## Finding a target effective electron mass among crystals of space group Pm

The task was to find a crystal with an effective electron mass of 0.576 mₑ, within 0.020 mₑ, among 17 crystals of space group Pm. Calculations used LDA in GPAW 26.7.0, one crystal after another. The geometries came from an earlier relaxation with PBE. Earlier work had computed the minimum direct gap for all candidates. The values follow.

| candidate | minimum direct gap (eV) |
|---|---|
| Ta3SbO10 | 1.634 |
| AlGa2InP4 | 1.104 |
| Si3Ge3N8 | 3.147 |
| B4Sb2AsP | 0.689 |
| BaZn4Pb7S12 | 1.430 |
| ScGa3In4N8 | 0.478 |
| SiGePbN4 | 0.503 |
| Hf2GeN4 | 1.268 |
| HfSiGeN4 | 1.945 |
| MgZnGe2O4 | 2.325 |
| Al4Sb2AsP | 0.756 |
| Al3InAs2P2 | 1.071 |
| Hf3Si3N8 | 1.970 |
| Ga3In4BN8 | 0.331 |
| Si5GeN8 | 4.013 |
| Pb2TeS | 0.517 |
| Al4Te2SeS | 1.450 |

For crystals of space group Pm, earlier data linked minimum direct gap and effective electron mass. A larger minimum direct gap mostly came with a larger effective electron mass. That guided which candidate we tried.

The search began with Hf2GeN4, which gave 0.417 mₑ.

The result was below the target. We chose Hf3Si3N8, whose minimum direct gap was larger at 1.970 eV. It gave 0.654 mₑ.

From the last two results, a straight line pointed to a minimum direct gap near 1.739 eV. We took Ta3SbO10, whose minimum direct gap was 1.634 eV. It gave 0.637 mₑ.

The result was above the target. We chose BaZn4Pb7S12, whose minimum direct gap was smaller at 1.430 eV. It gave 0.283 mₑ.

Too low. The next candidate needed a larger minimum direct gap. Al4Te2SeS had 1.450 eV and gave 0.580 mₑ.

That was within the tolerance, so this crystal was the one sought. No more crystals were tried.